Here the question was which of 9 crystals that contain tantalum reaches a density of 6.8 g/cm³, to within 0.2 g/cm³. The candidates were done one after another with LDA in SIESTA 5.4.2.

Before starting, we already had the mean atomic mass for all candidates, given in the following table.

```
candidate   structure  mean atomic mass (u)
Ta3In          P4/mmm                164.42
TaIrO4         P2_1/c                 72.86
Sc2TaNbO8          Cm                 40.98
TaGeSnC          P3m1                 96.08
TaFe3      Cu3Au type                 87.12
TaAgO3           R-3c                 67.36
TaNbP2             C2                 83.95
TaNbSiC           R3m                 78.49
Sr2TaBiO6        Amm2                 66.12
```

A helpful pattern from earlier work on crystals that contain tantalum is that those with a higher mean atomic mass mostly have a higher density. We can use that to decide which candidate to try.

The first candidate is Sc2TaNbO8, and its density comes out at 5.1 g/cm³.

Since the value falls short, the next candidate is TaAgO3, whose mean atomic mass of 67.36 u is higher. The result is 9.6 g/cm³.

The result is above the target. I therefore moved to a crystal with a lower mean atomic mass, namely Sr2TaBiO6 (66.12 u), which gives 6.9 g/cm³.

This crystal is the answer, since its result is within the tolerance of the target.